Which of the crystals with the cubic Laves structure has the wanted density of states near the Fermi level

Target: a density of states near the Fermi level of 0.541 states/eV per atom, within 0.030 states/eV per atom. Candidates: 10 crystals with the cubic Laves structure. Each is calculated in turn with PBEsol in CP2K. Volume per atom for each candidate, from earlier calculations:

```
candidate  volume per atom (Å³)
Au2Sb                      20.5
CaIn2                      26.5
ZrNi2                      13.6
Au2Bi                      21.2
HfNi2                      13.3
ScNi2                      13.2
HfW2                       17.9
Au2As                      18.9
LaNi2                      16.1
NbCr2                      13.6
```

For crystals with the cubic Laves structure, earlier results indicate that the density of states near the Fermi level is mostly lower where the volume per atom is larger. The search uses this to decide which candidate to try.

1. Starting with Au2Bi gives a density of states near the Fermi level of 0.231 states/eV per atom.
2. Too low. Next is a crystal with a smaller volume per atom, LaNi2 at 16.1 Å³. Result: 0.553 states/eV per atom.

This is the one that was looked for, with the target of 0.541 states/eV per atom met.